The problem is to find which of 11 films with (10-10) faces has an ionisation energy of 6.0 eV, within 0.1 eV. The ionisation energy is calculated with PBE0@PBE in GPAW, for one candidate at a time. The structures on which these results rest had been relaxed with PBEsol beforehand.

For each candidate, the band gap has already been calculated. The table gives these values.

| candidate | crystal structure | film | band gap (eV) |
|---|---|---|---|
| Sr2MgH6(10-10) | P-3m1 | 14.1 Å | 3.13 |
| AlP(10-10) | wurtzite | 13.4 Å | 3.15 |
| Zn2SeS(10-10) | P6_3mc | 10.1 Å | 3.46 |
| Ga2SbP(10-10) | – | 8 Å, P at the surface | 1.90 |
| Ga2BN3(10-10) | – | 8 Å, B at the surface | 4.03 |
| Ca2PbF6(10-10) | P-3m1 | 13.7 Å | 6.79 |
| CdS(10-10) | wurtzite | 3.6 Å | 3.66 |
| CdSe(10-10) | – | 15 Å, Se at the surface | 2.47 |
| SiC(10-10) | P6_3mc | 8.0 Å, H-capped | 4.43 |
| InN(10-10) | – | 12 Å, In at the surface | 1.23 |
| NaSrAs(10-10) | P-62m | 6.7 Å | 1.46 |

Earlier results for films with (10-10) faces show that those with a larger band gap mostly have a higher ionisation energy as well. This guides the choice of the next candidate.

Starting with AlP(10-10), we obtain 6.5 eV. As the result is too high, we proceed to CdSe(10-10), whose band gap of 2.47 eV is smaller. The calculation gives 6.6 eV. The rule of thumb fails for CdSe(10-10), whose result lies further from the target. Other factors besides the band gap must play a part. We continue the search. As the result is too high, we proceed to Ga2SbP(10-10), whose band gap of 1.90 eV is smaller. The calculation gives 6.0 eV. The value is within the tolerance of the target, and this crystal is the one sought.